Calculations with G0W0@PBE in VASP 6.6.1 are used to answer one question: at which pressure does NaCNO (R3m) reach a minimum direct gap of 8.038 eV, within 0.010 eV? The atomic positions and cell shapes had already been relaxed with PBEsol. The present calculations start from those structures. The choice is restricted. Runs are possible at 0, 4, 8 and 12 GPa, and not at values in between.

At 12 GPa, the starting point, the value comes out as 8.077 eV. The first setting tried was the outermost one available. The value it produced was too high. Only one direction is left open. The next run uses 8 GPa and returns 8.035 eV. That value is near enough to the target, so we stop after two runs. The runs can also be interpolated. This gives about 8.29 GPa as the setting for exactly 8.038 eV.